Locating the strain along [1-100] under uniaxial stress at which SiGe (P3m1) attains a target mean nearest-neighbour distance

This study identifies, by calculation, the strain along [1-100] under uniaxial stress required for the mean nearest-neighbour distance of SiGe (P3m1) to equal 2.406 Å within 0.001 Å. All runs use PBE as implemented in GPAW. The settings considered here are limited to -1.5, -1, -0.5 and 0 %.

A first run is performed at 0 % and gives 2.409 Å. The result to date is too high. It is established that stretching a crystal usually moves its atoms apart, so the search continues with −0.5 %, for which a value of 2.405 Å is obtained.

Agreement with 2.406 Å is thus achieved within the tolerance, concluding the search after two runs. Interpolation indicates that exactly 2.406 Å corresponds to roughly −0.375 %.